Finding the isotropic strain at which Ti3SiC2 (P6_3/mmc) reaches a given shortest interatomic distance

Consider Ti3SiC2 (P6_3/mmc). Calculations with PBE in the unnamed code are used to find the isotropic strain at which its shortest interatomic distance equals 2.049 Å, to within 0.006 Å. In this exercise the calculations can be carried out only at the settings -5.27, -2.62, 0, +1.22 and +2.45 %, so the answer must be chosen from among these values.

At 0 %, the starting point, the result is 2.092 Å.

So far the value is too high. Since stretching the lattice lengthens the bonds, the next setting should lie on the side that corrects this, and we therefore try −2.62 %, which gives 2.052 Å.

Since this is close enough to the target of 2.049 Å, no further runs are needed.